The task in this exercise is to find the biaxial strain in the (001) plane that brings the electron mean free path at 300 K of LaS (rock salt) to 8.67 nm, to within 0.07 nm, using PBEsol as implemented in the unnamed plane-wave code. Calculations are available only at the following settings: -2, -1, 0, +1 and +2 %.

A first calculation at −2 % returns 8.80 nm.

Here the first result is too high, and it came from an extreme setting. That leaves settings on one side only. Taking −1 % next, we obtain 8.45 nm. The settings −2 % and −1 % are neighbours, and the target of 8.67 nm lies between their results, yet neither result is close enough. The nearer one is −2 %, with 8.80 nm. A straight line between the two results reaches the target at about −1.6 %.